It is asked at which pressure the maximum zone-centre phonon frequency without LO shift of CO2 (Pbcn) reaches 2477.1 cm⁻¹, within 1.0 cm⁻¹. The question is answered by calculations with HSE06+D3 in VASP. The settings open to calculation are restricted to 0, 1.5, 3 and 4.5 GPa.

A value of 2461.0 cm⁻¹ results from the first run, at 0 GPa. A value that is too low was obtained in the first run, which used the end point of the range of settings. The remaining settings all lie on one side of it, and 3 GPa is taken next. It gives 2477.0 cm⁻¹. The tolerance is thereby met, and no further runs are needed.